The question is which of 9 films that contain lead has an ionisation energy of 5.068 eV, within 0.020 eV. The ionisation energy is calculated for one candidate at a time, with LDA in VASP 6.6.1. The crystal structures had been relaxed beforehand with a different method, PBE.

For each candidate, earlier calculations provide the band gap. The table collects these values.

| candidate | crystal structure | film | band gap (eV) |
|---|---|---|---|
| WPbO4(001) | I4_1/a | 12.3 Å | 3.2 |
| SiPb(11-20) | wurtzite | 4.4 Å | 0.4 |
| GePb3C2(11-20) | P3m1 | 4.0 Å | 0.5 |
| Pb2PF(11-20) | R-3m | 4.2 Å | 1.0 |
| PbSnS2(110) | Pmc2_1 | 14.8 Å | 1.1 |
| Pb2SeS(11-20) | R-3m | 4.3 Å | 1.6 |
| SnPb4S5(100) | I4/mmm | 8.5 Å | 1.1 |
| SiGe2Pb(100) | Pmn2_1 | 4.2 Å | 0.4 |
| Pb3SeS2(11-20) | P-3m1 | 8.6 Å | 1.2 |

Earlier results for films that contain lead help here. In them, band gap and ionisation energy mostly increase together. The choice of candidate follows from this.

We start with SiGe2Pb(100). The calculation gives 4.607 eV. The value lies below the target. So the next candidate should have a larger band gap. We take PbSnS2(110), whose band gap is 1.1 eV. The result is 5.039 eV. Since the result is too low, the next candidate has a larger band gap. It is Pb3SeS2(11-20), whose band gap is 1.2 eV. The calculation gives 4.935 eV. Pb3SeS2(11-20) did not bring the value closer to the target. The rule of thumb fails in this case. So the band gap does not settle everything. We go on with the search. Since the result is too low, the next candidate has a larger band gap. It is Pb2SeS(11-20), whose band gap is 1.6 eV. The calculation gives 5.055 eV. This value is close enough to 5.068 eV. The search is complete after four runs.